For VB (Cmcm), the thickness of a film with (001) faces is to be found at which the surface energy comes to 3.337 J/m², with a tolerance of 0.007 J/m². The runs are done with SevenNet-0 in SevenNet. Runs can be performed at the following settings only: 5.9, 7.4, 8.9 and 10.4 Å.

A first run at 10.4 Å gives 3.277 J/m². Too low a value was returned by the first run, made at an extreme setting. This left settings on a single side, of which 8.9 Å was taken next. It gave 3.287 J/m². The search is continued in the same direction, to 5.9 Å. This gives 3.412 J/m². The target lies between the results at 5.9 Å and 8.9 Å, so 7.4 Å is tried next. It gives 3.342 J/m². With this, the target of 3.337 J/m² is met within the tolerance, and the search is ended.